Finding the strain along [1-100] under uniaxial stress that gives SiO2 (P6_222) a chosen minimum direct gap

This search looks for the strain along [1-100] under uniaxial stress that gives SiO2 (P6_222) a minimum direct gap of 6.020 eV ± 0.007 eV. The runs are made with PW91 in GPAW. Before these calculations, all crystal structures had been relaxed with PBEsol. Results can be obtained at -3.6, -2.4, -1.2 and 0 % only.

The search begins at -2.4 %, which gives 6.007 eV. This is below the target. To learn which way to go, a second run is made at -3.6 %. It gives 5.961 eV. That moved away from the target. So the search turns to the other side, at -1.2 %, which gives 6.042 eV. No setting meets the target. The target 6.020 eV falls between the results for -2.4 % and -1.2 %, which are neighbours. Both miss the tolerance. The nearer one is -2.4 %, at 6.007 eV. Linear interpolation gives about -2.0 %.